The aim was to find the strain along [001] under uniaxial stress for which the uniaxial stress of YAlGa2N4 (I-4) equals -0.76 GPa within 0.10 GPa. All runs used PET-OMAD-S in UPET 0.3.1. Calculations are available only at the following settings: -1.6, -0.8, +0.8 and +1.6 %.

At -1.6 %, the calculation gives -1.35 GPa. It is known that more stretching needs more tensile stress. As the value so far was too low, the search moved to +0.8 %, where the result was 0.56 GPa. Drawing a straight line through the two most recent runs gives an estimate of about -0.86 %. The nearest setting available is -0.8 %, which yields -0.70 GPa. The result is within the tolerance, so no further runs were required.